This report follows a search among 8 crystals that contain titanium. The target is a formation energy of −2.143 eV/atom within 0.090 eV/atom, and we calculate each candidate with PBE in Quantum ESPRESSO. For each candidate, the mean nearest-neighbour distance is already known from earlier calculations:

```
candidate  structure  mean nearest-neighbour distance (Å)
TiAl2Co          R3m                                2.560
Ti2Ag         I4/mmm                                2.844
TiV2RuO6          R3                                1.974
Sr2HfTiO6       P4mm                                2.097
Ti2FeS4         C2/m                                2.388
ZrTiGe2O8       Immm                                1.947
TiCo            R-3m                                2.515
HfTiGe2O8      I-4m2                                1.815
```

The search relies on earlier results for crystals that contain titanium, in which a larger mean nearest-neighbour distance mostly comes with a higher formation energy.

1. We start with TiCo, which gives −0.054 eV/atom.
2. The last value lies above the target, so the next candidate needs a smaller mean nearest-neighbour distance. We choose TiV2RuO6 (1.974 Å), which gives −2.084 eV/atom.

TiV2RuO6 meets the target with −2.084 eV/atom, after two runs.